# Search over biaxial strain in its plane for a chosen film height of Nb2VMo3S12 (single layer)

For Nb2VMo3S12 (single layer), the biaxial strain in its plane is varied until the film height reaches 3.18 Å within 0.01 Å. All runs use PBE in CP2K 2026.2. Runs are available only at the following settings: -3, -1.5, 0, +1.5 and +3 %.

At 0 %, the first run yields 3.15 Å. The result lies below the target. To find the direction, a second run at −1.5 % is needed, and it gives 3.18 Å. The target of 3.18 Å is met within the tolerance after two runs.